The candidates are 9 crystals of space group R3m, and the target is a transverse speed of sound of 2.336 km/s, within 0.100 km/s. Calculations with PBEsol in VASP treat them one at a time.

The following table collects the volume per atom of each candidate from earlier calculations.

| candidate | volume per atom (Å³) |
|---|---|
| Li3NbTe3Se | 33.047 |
| ZnCdO2 | 13.917 |
| AlInCdO4 | 12.278 |
| ZnSnAs2 | 25.009 |
| NbAg3Te3S | 29.538 |
| AlCdAsSe | 25.178 |
| AlN | 10.478 |
| Y2AlInN4 | 12.383 |
| Al4P3N | 17.774 |

Within crystals of space group R3m, those with a larger volume per atom have mostly shown a lower transverse speed of sound in earlier results, and the selection follows this rule.

The search opens with Y2AlInN4, at 3.868 km/s.

Since the result exceeds the target, the next choice is Al4P3N, whose volume per atom of 17.774 Å³ is larger. It yields 4.204 km/s.

Al4P3N does not follow the rule of thumb, since its result lies further from the target. Factors besides the volume per atom play a part, and the search continues. With the result above the target, the search moves to a larger volume per atom and takes NbAg3Te3S (29.538 Å³), which gives 1.527 km/s.

The last two results, taken along a straight line, suggest a volume per atom of roughly 25.983 Å³. Among the candidates left, AlCdAsSe with 25.178 Å³ is the closest match and gives 2.323 km/s.

This is the crystal that matches 2.336 km/s, found after four runs.